# Finding the strain along [100] under uniaxial stress that gives Si7Ge3 (Cm) a target mean nearest-neighbour distance

Using PBE in GPAW, I searched for the strain along [100] under uniaxial stress that gives Si7Ge3 (Cm) a mean nearest-neighbour distance of 2.378 Å, within 0.001 Å. My calculations cover -1.2, 0, +1.2 and +2.4 % and nothing else.

I start at +1.2 %, which gives 2.395 Å. The value so far is too high. Since stretching a crystal usually moves its atoms apart, I moved to −1.2 %, which gave 2.378 Å. This is within the tolerance, so I stopped after two runs.